# Which of the crystals that contain vanadium has the required degree of spin polarisation near the Fermi level

Which of 11 crystals that contain vanadium has a degree of spin polarisation near the Fermi level of 86 %, within 3 %? We calculated the degree of spin polarisation near the Fermi level for one candidate at a time with r2SCAN in VASP. The crystal structures had been relaxed beforehand with PBEsol.

The mean atomic mass is already known for each candidate:

```
candidate,mean atomic mass (u)
VMnSbAs (P3m1),75.6
VCrO4 (Cmmm),27.8
ScV3As5 (P-62m),63.6
VPd3 (I4/mmm),92.6
ZrHfVO6 (P3m1),46.3
VPb3 (Pm-3n),168.1
SrVO3 (cubic perovskite),37.3
VAgSeO (Pmm2),63.4
HfVSe4 (Cmmm),90.9
HfVO4 (R-3m),48.9
VBiTe4 (C2/m),128.4
```

The choice is guided by earlier results for crystals that contain vanadium: in these, a higher mean atomic mass usually comes with a lower degree of spin polarisation near the Fermi level. Starting with VBiTe4, we obtain 32 %. The result is below the target, so we moved to ScV3As5, whose mean atomic mass is lower at 63.6 u. It gives 30 %. The result for ScV3As5 moved away from the target, against the rule of thumb, so the mean atomic mass is not all that counts. The search continues. Since the value falls short, we chose VCrO4, with a lower mean atomic mass of 27.8 u, and obtained 100 %. From the last two runs, a linear estimate points to a mean atomic mass of about 35.0 u. SrVO3, with 37.3 u, is closest among the rest and yields 88 %. That identifies the crystal sought, and no further candidates are needed.